The task is to find, among 10 point defects in crystals that contain cobalt, one whose substitution energy is 0.80 eV within 0.04 eV. The substitution energy comes from PBEsol calculations in GPAW 26.7.0, run for one candidate at a time. Earlier calculations already provide the change in volume per atom of all candidates:

```
candidate  crystal structure                                                             defect  change in volume (%)
CoSi2                   R-3m  Au-doped, −1% biaxial strain in the (111) plane, cell of 24 atoms                 2.451
CoGe                   P2_13                                         Ga-doped, cell of 32 atoms                 0.036
Co2NiSi6               P-3m1                                         Ge-doped, cell of 36 atoms                 0.599
CoSi                   P2_13                                         Pd-doped, cell of 32 atoms                 1.811
Co4Si3Ge                  R3                                         Ru-doped, cell of 32 atoms                 1.469
MnAlCoSi               F-43m                                         As-doped, cell of 32 atoms                 0.643
ScCo2Si2              I4/mmm                                         Ni-doped, cell of 25 atoms                 0.087
CoCuSi4                 R-3m                                         Ni-doped, cell of 24 atoms                 0.934
Co8Si7Ge                  R3                                         Ni-doped, cell of 32 atoms                 0.231
CoNi3Si8                Cmmm                                         As-doped, cell of 24 atoms                 1.854
```

For point defects in crystals that contain cobalt, earlier results link a larger change in volume per atom to a higher substitution energy in most cases. This is used to pick the next candidate. Starting with Ru-doped Co4Si3Ge, the calculated substitution energy is 0.27 eV. The last result lies below the target. Going to a larger change in volume per atom, the choice is As-doped CoNi3Si8 with 1.854 %, giving 1.11 eV. A straight line through the last two results puts the target at a change in volume per atom of about 1.712 %. Of the remaining candidates, Pd-doped CoSi comes closest with 1.811 %, and it gives 0.82 eV. That result is within the tolerance of the target, so this is the crystal the search was after.